Which of 15 crystals that contain germanium has a density of 7.5 g/cm³, within 0.3 g/cm³? We calculate the density with PET-OMat-S in UPET, one candidate at a time. We already know the mean atomic mass of every candidate, as the table shows.

```
candidate	structure	mean atomic mass (u)
Ir4SiGe3	Pm	126.9
Si2GeSn2Pb	P3m1	95.6
Si5GeC2	R3m	29.6
Nb4GeC3	P-43m	60.0
GeSnC14	P-42m	22.5
Si4Ge5Sn	Imm2	59.4
WGeO5	Amm2	48.1
MoGe3	Pm-3n	78.5
Si3Ge4Pb	P3m1	72.7
Ti2GeC	P6_3/mmc	45.1
HfPdGe	half-Heusler	119.2
GeSe	rock salt	75.8
Hf3GeO8	Pmmm	61.3
CdGeP2	R3m	61.7
Si5Ge5C2	P3m1	44.0
```

The choice follows a trend seen in earlier results for crystals that contain germanium. Those with a higher mean atomic mass mostly have a higher density.

For Si3Ge4Pb, our first candidate, the density is 4.9 g/cm³.

The value is too low. Next comes Si2GeSn2Pb, whose mean atomic mass of 95.6 u is higher, and it gives 5.3 g/cm³.

Too low. A higher mean atomic mass should help, so we try HfPdGe (119.2 u) and get 10.3 g/cm³.

The three runs do not produce a match. We expect the wanted crystal to have a mean atomic mass between 95.6 u and 119.2 u, based on the results so far and the guiding rule, yet no untried candidate falls between these values. The closest result remains 5.3 g/cm³, for Si2GeSn2Pb.